# A target volume per atom among crystals of space group Imm2 that contain selenium

Goal: among 9 crystals of space group Imm2 that contain selenium, find one whose volume per atom is 20.79 Å³ within 0.40 Å³. Method: PBE calculations in the unnamed plane-wave code, one candidate after another. The mean atomic mass is known for all candidates and is given below.

```
candidate  mean atomic mass (u)
Zn2BeSe3                   62.8
Be3Se2S                    36.2
PbSe                      143.1
ZnCd2SeS2                  72.2
CdSe                       95.7
Zn2Be3Se5                  55.3
Be3TeSe2                   52.1
Be3Te2Se                   60.2
Cd3SeS2                    80.1
```

Earlier results for crystals of space group Imm2 that contain selenium show that those with a higher mean atomic mass mostly have a larger volume per atom. This rule guides the choice of the next candidate.

The first calculation is for ZnCd2SeS2 and gives 25.09 Å³.

The result is above the target. The next choice is a crystal with a lower mean atomic mass: Zn2Be3Se5, at 55.3 u. It gives 19.67 Å³.

Linear estimate: a mean atomic mass of about 58.8 u. Nearest candidate left: Be3Te2Se, with 60.2 u. Result: 20.85 Å³.

This result is within the tolerance, so this is the crystal being sought.